For Ga3As2P (Pmm2), the aim is to find the biaxial strain in the (100) plane at which the minimum direct gap becomes 0.35 eV, within 0.03 eV. This was done with LDA, using GPAW 26.7.0. The structures used here come from an earlier relaxation with PBEsol, not with the method used for these values. I should say that runs are possible at 0, +1, +2 and +3 % and at nothing in between.

I started at 0 %, which gave 0.73 eV. Next comes +2 %, with a result of 0.35 eV. The reason for this choice is that the first run, at an end of the available settings, gave a value that was too high, which leaves only one side open. This result is close enough to 0.35 eV, so no further runs are needed. The search took two runs in total.